Among 8 films that contain niobium, a crystal is sought whose ionisation energy equals 7.37 eV to within 0.03 eV. Candidates are calculated one after the other with PBE0@PBE in GPAW. Prior to these calculations, all structures were relaxed with PBEsol. The following table lists the band gap of the candidates, taken from earlier calculations.

<table>
<tr><th>candidate</th><th>crystal structure</th><th>film</th><th>band gap (eV)</th></tr>
<tr><td>Nb2O5(010)</td><td>Pmmn</td><td>12.9 Å</td><td>3.8</td></tr>
<tr><td>NbPO5(100)</td><td>P4/nmm</td><td>16.1 Å</td><td>5.2</td></tr>
<tr><td>LaNbO4(001)</td><td>I4_1/a</td><td>5.7 Å</td><td>7.0</td></tr>
<tr><td>Li2TaNbO6(11-20)</td><td>R-3</td><td>5.2 Å</td><td>6.1</td></tr>
<tr><td>NbNO(001)</td><td>P2_1/c</td><td>5.1 Å</td><td>3.8</td></tr>
<tr><td>NaNbO3(11-20)</td><td>R3c</td><td>11.0 Å</td><td>5.1</td></tr>
<tr><td>YNbO4(001)</td><td>P2/c</td><td>10.5 Å</td><td>6.3</td></tr>
<tr><td>LiNbO3(11-20)</td><td>R3c</td><td>7.7 Å</td><td>5.5</td></tr>
</table>

The choice is guided by earlier results for films that contain niobium, in which those with a larger band gap mostly also have a higher ionisation energy.

The first candidate is NaNbO3(11-20), whose ionisation energy comes out as 8.05 eV.

This is too high, so a crystal with a smaller band gap is taken next: Nb2O5(010), whose band gap is 3.8 eV. It gives 7.36 eV.

This identifies the crystal sought, after two runs.